**Finding the biaxial strain in the (100) plane at which CdHg4Te5 (I-4m2) reaches a target in-plane stress**

Calculations with PET-OMat-S+D3(BJ) in UPET are used to locate the biaxial strain in the (100) plane at which CdHg4Te5 (I-4m2) has an in-plane stress of −1.0 GPa, within 0.1 GPa. Calculations are available only at -1.5, -0.75, +0.75 and +1.5 %.

At +0.75 %, the starting point, the value is 0.5 GPa.

So far the value is too high. It is known that more stretching needs more tensile stress. The next run accordingly used −1.5 % and obtained −1.0 GPa. The run at −1.5 % gives −1.0 GPa, which meets the target of −1.0 GPa. The search took two runs.